For Ga3InSbAs3 (Cm), we search for the strain along [001] under uniaxial stress that brings the density to 5.349 g/cm³, within 0.006 g/cm³. Each run uses PBEsol in GPAW 26.7.0. Only the settings 0, +1.5, +3 and +4.5 % are available for a run, and the search stays within them.

A first run at +1.5 % returns 5.389 g/cm³. At this point the value is too high. The next run uses +4.5 %, because stretching a crystal usually lowers its density, and it gives 5.310 g/cm³. Drawing a straight line through the last two results, we expect the target at about +3.0 %. The closest setting we can use is +3 %, which yields 5.349 g/cm³. The search ends here, since the result matches 5.349 g/cm³ within the tolerance.

The table below lists every run described above, in the order in which we make them.

| strain (%) | density (g/cm³) |
|---|---|
| 1.5 | 5.389 |
| 4.5 | 5.310 |
| 3 | 5.349 |